The question is which of 9 crystals that contain tin has a formation energy of −3.103 eV/atom within 0.100 eV/atom. To answer it, we calculate the formation energy with SCAN in VASP 6.6.1, taking the candidates one by one. Before starting, we list the volume per atom of each candidate, which is known from earlier calculations.

| candidate | structure | volume per atom (Å³) |
|---|---|---|
| SnPbO3 | cubic perovskite | 13.5 |
| Si5Sn2Pb | Cmm2 | 25.3 |
| Si6GeSn5 | Cm | 27.8 |
| Ag2AuSn | Heusler | 18.8 |
| Sr2ZrSnO6 | Fm-3m | 13.8 |
| MgAuSn | half-Heusler | 21.6 |
| Si5GeSn2 | Cmm2 | 23.5 |
| Y2MgAu2Sn | P3m1 | 23.0 |
| LaTiAlSnO6 | F-43m | 11.4 |

Since earlier results for crystals that contain tin mostly pair a larger volume per atom with a higher formation energy, we can use the volume per atom to steer the search among these candidates. The first candidate is Si5GeSn2, and the calculation gives a formation energy of 0.130 eV/atom. This is too high, so a crystal with a smaller volume per atom is chosen next: LaTiAlSnO6, with a volume per atom of 11.4 Å³. It gives −3.070 eV/atom. That falls within the tolerance, so the search ends here with this crystal after two runs.